Which of these 11 crystals that contain iron has a band gap of 2.82 eV, within 0.10 eV? To find out, I calculate the band gap for one candidate at a time with HSE06 in VASP 6.6.1. I should mention that the geometries were relaxed with PBE before these calculations were done. The table below gives the known mean atomic mass of each candidate.

| candidate | mean atomic mass (u) |
|---|---|
| CrFeO3 (R3c) | 31.2 |
| Cs2TlFeF6 (Fm-3m) | 64.0 |
| AlFe2BiO6 (R3) | 44.4 |
| FeSe (NiAs type) | 67.4 |
| LiFeAsO4 (Pnma) | 28.8 |
| Li4MnFe3As4O16 (Pm) | 28.8 |
| NaFeO2 (C2/m) | 27.7 |
| KFeTe2 (C2/c) | 87.5 |
| InFe2BiO6 (R3) | 53.1 |
| Sr2FeH6 (Fm-3m) | 26.3 |
| AlFeF5 (Immm) | 25.4 |

For crystals that contain iron, earlier results suggest that the mean atomic mass and the band gap mostly move in opposite directions: a higher mean atomic mass tends to mean a smaller band gap. I chose the candidates with this in mind.

Starting with LiFeAsO4, the result was 2.44 eV.

Too low, so the search moved to a lower mean atomic mass. The next candidate, AlFeF5 with 25.4 u, gave 4.65 eV.

Since the result is above the target, I moved to a higher mean atomic mass and took NaFeO2 (27.7 u), which gave 2.77 eV.

That matches the target of 2.82 eV within the tolerance, so this is the crystal I was looking for. It took three runs to find it.